The aim is to find, among 12 crystals of space group Amm2, one with a shear modulus of 75.01 GPa, to within 4.00 GPa. Candidates are calculated one after another with SevenNet-l3i5, using SevenNet 0.13.0.

The table below collects the mean nearest-neighbour distance for every candidate, as found in earlier calculations.

| candidate | mean nearest-neighbour distance (Å) |
|---|---|
| AlFe3Ni3Sb | 2.5050 |
| Fe7NiB4 | 2.1141 |
| ZrHf3Si8 | 2.5732 |
| Fe3Co5 | 2.4512 |
| Mg14SiPb | 3.0904 |
| B4BiP3 | 2.0284 |
| BaTiSe3 | 2.6678 |
| In4As3P | 2.6346 |
| B4SbP3 | 2.0112 |
| B4AsP3 | 1.9794 |
| K4Ag2SbAs | 3.0583 |
| CaHf2SnO6 | 2.0763 |

Among crystals of space group Amm2, a larger mean nearest-neighbour distance has mostly gone with a lower shear modulus in earlier results. The search uses this to pick candidates. The search begins with B4BiP3, whose shear modulus is 98.31 GPa. Above the target. Next is Fe3Co5, with a mean nearest-neighbour distance of 2.4512 Å, which is larger. The calculation gives 75.85 GPa. Since this lies within the tolerance, the search ends with this crystal.